Here the task is to find which pressure gives Hf3SnO8 (P-4m2) a lattice parameter c of 10.577 Å, within 0.010 Å, and PET-OMat-S calculations in UPET do the work. We're limited here, because the only settings available for a run are 0, 2, 4 and 6 GPa.

Beginning at 6 GPa, the result is 10.454 Å. The value so far is too low, and since pressure usually shortens the lattice parameters, the next setting to try is 2 GPa, which gives 10.578 Å. That result is within the tolerance, and the search ends. Between the runs, an interpolation puts the exact value of 10.577 Å at about 2.03 GPa.